### Target band gap of WSeS (R3m) and the corresponding number of layers

We require the number of layers that brings the band gap of WSeS (R3m) to 0.3 eV (tolerance 0.1 eV). Runs were made with VASP at the PBE+D3(BJ) level. For this study, calculations are possible at 1, 2, 3 and 5 layers and at no other setting.

We began at 5 layers, which gives 0.0 eV. The first result, taken at the end of the range, falls short of the target. That leaves settings on one side only, and 3 layers is tried next, giving 0.3 eV. 3 layers gives 0.3 eV, which satisfies the target. In total, two runs were needed.